# Searching crystals of space group R3m that contain nitrogen for a given band gap

Target: a band gap of 3.55 eV, give or take 0.09 eV. Candidates: 9 crystals of space group R3m that contain nitrogen. Method: mBJ in VASP 6.6.1, one crystal per run. The crystal structures were relaxed beforehand with PBEsol, a different method from the one used here.

Each candidate with its mean atomic mass, which we already have:

\begin{tabular}{lr}
\hline
candidate & mean atomic mass (u) \\
\hline
InBN2 & 38.41 \\
MgGeN2 & 31.24 \\
HfGe2N4 & 54.25 \\
ScAlN2 & 24.99 \\
ScGaN2 & 35.67 \\
ScBN2 & 20.95 \\
ZnSnN2 & 53.03 \\
GaInN2 & 53.14 \\
Ge2SnN4 & 45.71 \\
\hline
\end{tabular}

Earlier results for crystals of space group R3m that contain nitrogen show that those with a higher mean atomic mass mostly have a smaller band gap. That guides the choice here.

We start with MgGeN2, which gives 1.36 eV.

The value falls short. A lower mean atomic mass should help, so ScBN2, at 20.95 u. It gives 3.56 eV.

ScBN2: 3.56 eV, on target. In total, two runs.